## Matching a required effective electron mass within a set of crystals that contain tantalum

The task is to pick out, from 10 crystals that contain tantalum, a crystal whose effective electron mass is 0.536 mₑ within 0.020 mₑ. Candidates are run one after another with PBEsol in VASP 6.6.1.

Table of band gaps for the candidates, taken from earlier calculations:

```
candidate	structure	band gap (eV)
TaNbCu2O6	R-3	0.51
SrCaTaAlO6	F-43m	3.56
MgTa2O6	Cmmm	2.49
YTaO4	P2_1	3.06
NaTaS3	R3c	0.81
TaNbS5	P2/m	0.46
Na2TaNbO6	P4/m	1.92
KLiTa2O6	Pmm2	2.10
K2TaPO6	Fm-3m	2.84
LiTaO3	Fd-3m	2.73
```

Earlier results for crystals that contain tantalum show that those with a larger band gap mostly have a larger effective electron mass. Used this to choose the next candidate.

The first crystal calculated is TaNbS5, giving 0.408 mₑ.

Too low, so next a crystal with a larger band gap: NaTaS3 (band gap 0.81 eV), which gives 0.525 mₑ.

Match found: this is the crystal that was looked for. Search closed.